My target is a shear modulus of 193.4 GPa for TaB2 (P6/mmm), with a tolerance of 2.0 GPa. I vary the share of Ta replaced by Mo and calculate each setting with PBEsol in Quantum ESPRESSO. I have set up calculations at 0, 33.3, 66.7 and 100 % only. Settings between these values are not possible.

My first calculation was at 0 %. The result is 213.2 GPa.

Since the first value, taken at one end of the available settings, was too high, the remaining candidates all lie on a single side. Next comes 33.3 %, and it gives 194.2 GPa.

That is close enough to the target of 193.4 GPa, and the search ends here.